This entry searches 9 crystals that contain antimony for a formation energy of -0.588 eV/atom, within 0.050 eV/atom. Each candidate is calculated in turn with PBEsol in GPAW 26.7.0. The mean atomic mass is available for all candidates before the search. The list follows.

```
candidate,mean atomic mass (u)
Cu3SbTe4 (Pmm2),102.85
SbSe3 (P4/mmm),89.67
In2SbAs (R3m),106.58
K2Sb4S7 (C2/c),60.74
In2SbP (P3m1),95.59
Na3SbO4 (P2/c),31.84
SbO2 (fluorite),51.25
BiSb6 (C2/m),134.22
Cd6SbAs3 (R-3m),102.10
```

Earlier results for crystals that contain antimony show that a higher mean atomic mass mostly goes with a higher formation energy. This guides the choice of candidates.

The search starts with SbSe3. The result is 0.100 eV/atom.

The result is above the target. The next candidate should have a lower mean atomic mass. SbO2, at 51.25 u, gives -1.056 eV/atom.

Linear estimate from the last two results: mean atomic mass of about 66.80 u. Nearest remaining candidate: K2Sb4S7, at 60.74 u. Result: -0.582 eV/atom.

The search ends with this crystal, after three runs. Its result is within the tolerance.